**Crystal selection by defect formation energy among gallium vacancies**

This search determines which of 15 gallium vacancies reaches a defect formation energy of 6.308 eV within 0.200 eV. The defect formation energy is obtained with PBE in the unnamed code, for one candidate per run.

The outward shift of the neighbours of each candidate, known from earlier calculations, is listed below.

```
candidate	crystal structure	defect	mean outward shift of neighbours (Å)
Ti2AlGa	Pmmm	Ga vacancy, cell of 31 atoms	0.00
Al2GaP3	Cm	Ga vacancy (site 2 of 2), cell of 23 atoms	0.29
AlGaCu2O4	P-3m1	Ga vacancy, cell of 31 atoms	0.12
YGa2N3	P3m1	Ga vacancy (site 1 of 2), cell of 23 atoms	0.29
Al3Ga2InN6	P3m1	Ga vacancy (site 1 of 2), cell of 47 atoms	0.19
Ga3InAs4	Amm2	Ga vacancy (site 2 of 2), cell of 31 atoms	-0.18
Al2Ga4InSb7	Cm	Ga vacancy (site 4 of 4), cell of 27 atoms	-0.32
GaIn3N4	P-43m	Ga vacancy, cell of 31 atoms	0.42
GaPt	P2_13	Ga vacancy, cell of 31 atoms	0.02
ScGaO3	Cm	Ga vacancy (6-fold site), cell of 29 atoms	0.36
ScGaN2	P-4m2	Ga vacancy, cell of 31 atoms	0.38
GaInSbAs	P3m1	Ga vacancy (next to 4 As), cell of 35 atoms	-0.07
GaBO3	R-3c	Ga vacancy, cell of 39 atoms	0.14
GaSe	–	Ga vacancy, sheet, cell of 63 atoms	-0.28
GaInS3	R3c	Ga vacancy, cell of 29 atoms	0.05
```

Earlier results for gallium vacancies show that those with a larger outward shift of the neighbours mostly have a higher defect formation energy. This guides the choice of candidates. Run 1, the Ga vacancy in Al2Ga4InSb7: 2.165 eV. Since the value falls short of the target, the search moves to a larger outward shift of the neighbours. The Ga vacancy in GaInS3, at 0.05 Å, gives 4.486 eV. From a linear estimate, the target corresponds to an outward shift of the neighbours near 0.34 Å. The Ga vacancy in ScGaO3, with 0.36 Å, is the nearest remaining choice and gives 8.215 eV. The two most recent results, on a straight line, reach the target at an outward shift of the neighbours of approximately 0.20 Å. Calculated next: the Ga vacancy in Al3Ga2InN6 (0.19 Å), with 6.729 eV. A straight line through the last two results puts the target at an outward shift of the neighbours of about 0.14 Å. Of the remaining candidates, the Ga vacancy in GaBO3 (0.14 Å) comes nearest. It gives 9.544 eV. Contrary to the guiding assumption, the Ga vacancy in GaBO3 gives a value further from the target. Outward shift of the neighbours alone does not account for the result. Further candidates are calculated. Since the value exceeds the target, the search moves to a smaller outward shift of the neighbours. The Ga vacancy in AlGaCu2O4, at 0.12 Å, gives 6.320 eV. This crystal is the one sought, and the search ends.